Matching a target volume per atom in Ca2ZnO3 (Immm) by varying the biaxial strain in the (001) plane

The biaxial strain in the (001) plane is sought at which the volume per atom of Ca2ZnO3 (Immm) reaches 13.03 Å³, within 0.03 Å³. This is answered by calculations with PBE in VASP. Runs are possible only at 0, +1.2, +2.4 and +3.6 %.

The starting point is 0 %. There, 12.81 Å³ is found.
+2.4 % is chosen next. The reason is that the current value is too low and stretching a crystal usually gives it more volume. The run at +2.4 % gives 13.25 Å³.
The target is placed at about +1.2 % by a straight line through the last two runs. The run at +1.2 %, the nearest setting, gives 13.03 Å³.
The result is close enough to 13.03 Å³, and the search is complete.